## Screening of crystals of three elements by minimum direct gap

A minimum direct gap of 0.81 eV, within 0.10 eV, was sought among 8 crystals of three elements by calculating one candidate at a time with WC in GPAW. Prior to these calculations, the structures were relaxed with PBEsol. The following table gives the known mean atomic mass of every candidate.

```
candidate         mean atomic mass (u)
Zn2TeS (P3m1)                       73
WPbO5 (I4mm)                        67
BiPO4 (I4_1/a)                      51
CsInSe3 (P2_1/c)                    97
MgNb2O6 (C2/m)                      34
AlGa5P6 (R3)                        47
Cd2Sb2O7 (Fd-3m)                    53
Mg3FeS8 (R-3)                       32
```

The selection was guided by earlier results for crystals of three elements, in which a higher mean atomic mass is mostly accompanied by a smaller minimum direct gap.

A value of 0.21 eV was obtained for the first candidate, Zn2TeS. Too low a result led to the choice of a crystal with a lower mean atomic mass, namely WPbO5 (67 u), which yielded 0.80 eV. This crystal was therefore identified as the one sought, after two runs.